We seek the share of S replaced by Se at which the lattice parameter b of ReWS4 (single layer) reaches 5.70 Å within 0.01 Å, using calculations with PET-OMat-S in UPET. The accessible settings are limited to 0, 25, 50, 75 and 100 %.

We start at 25 %, which gives 5.51 Å. This falls short of the target, and a single point does not show which way to move. A run at 50 % gives 5.56 Å.

Right direction, but not far enough. The next run, at 100 %, gives 5.70 Å. The result matches the target of 5.70 Å within tolerance, and no further runs are needed.

Below, each run is listed in the order in which it was carried out.

```
share replaced (%)  b (Å)
25                   5.51
50                   5.56
100                  5.70
```